In this exercise we look among 9 crystals that contain aluminium for one with a band gap of 1.644 eV, within 0.060 eV. The band gap is calculated for one candidate at a time with PBE+U in Quantum ESPRESSO 7.5. Before these calculations, all structures were relaxed with a different method, PBE. For each candidate we already know the mean atomic mass, as listed below.

```
candidate	mean atomic mass (u)
AlGaCu2O4 (C2/m)	35.97
AlGaCu2Se4 (P-3m1)	67.46
AlGaCu2S4 (P-3m1)	44.00
AlGaCu2O4 (P-3m1)	35.97
AlInCu2O4 (C2/m)	41.61
AlInCu2O4 (P-3m1)	41.61
ScAlCu2O4 (C2/m)	32.88
MgZnAl4O8 (F-43m)	23.26
AlGa2In3Cu6O12 (P-31m)	45.17
```

We can guide the search with a trend seen in earlier results for crystals that contain aluminium: where the mean atomic mass is higher, the band gap is mostly smaller.

Our first choice is MgZnAl4O8. Its band gap is 4.461 eV. Because the value is above the target, we look for a higher mean atomic mass and take AlGaCu2S4 (44.00 u). Its result is 1.161 eV. Since we are below the target, the next candidate should have a lower mean atomic mass. We choose AlInCu2O4 (C2/m), whose mean atomic mass is 41.61 u, and get 1.174 eV. That falls short of the target, so we move to AlGaCu2O4 (C2/m), which has a lower mean atomic mass of 35.97 u. The calculation gives 1.671 eV. This crystal is therefore the one we were looking for, and the search ends here.